The aim is to find, among 12 crystals with the cubic perovskite structure, one with a lattice parameter a of 4.04 Å, within 0.05 Å. Candidates are calculated one by one with SevenNet-l3i5 in SevenNet 0.13.0.

The mean atomic mass of each candidate is already known:

```
candidate  mean atomic mass (u)
CsSnF3                    61.72
ScAlO3                    23.99
SrGeO3                    41.65
ZrGeO3                    42.37
CsPbBr3                  115.96
BaRuO3                    57.28
AgNbO3                    49.75
GaInO3                    46.51
CaFeH3                    19.79
InCoO3                    44.35
TlNiF3                    64.01
LaTiO3                    46.95
```

In earlier results for crystals with the cubic perovskite structure, mean atomic mass and lattice parameter a mostly rise together. A candidate with a higher mean atomic mass is therefore expected to have a larger lattice parameter a.

First: ScAlO3. Result: 3.65 Å. Since the value is too low, SrGeO3 is tried next for its higher mean atomic mass of 41.65 u. It gives 3.86 Å. A straight line through the last two results puts the target at a mean atomic mass of about 56.79 u. BaRuO3 comes nearest among those left, at 57.28 u, and gives 4.06 Å. The result lies within the tolerance, so this is the crystal being sought.